This section searches 10 crystals of space group R-3m for a Debye temperature of 920.67 K, with a tolerance of 30.00 K. We compute the Debye temperature of one candidate after another with PBEsol in VASP 6.6.1. For each candidate, the volume per atom is already known from previous calculations. The table collects these values.

```
candidate,volume per atom (Å³)
NiRuSi4,13.90
Cu3AgO2,13.77
HfSi5N8,9.16
RbBiS2,28.03
YZrN2,12.85
SnPb4Se3S2,26.89
RbBiTe2,37.80
KN3,20.15
CeSnO4,12.15
YMg2B6,10.39
```

The choice of the next candidate follows a trend seen in earlier results for crystals of space group R-3m: a larger volume per atom mostly comes with a lower Debye temperature.

A first calculation, for SnPb4Se3S2, returns 223.84 K.

The value lies below the target. We therefore choose YMg2B6, with a smaller volume per atom of 10.39 Å³, and obtain 904.53 K.

This crystal matches the target 920.67 K and ends the search after two runs.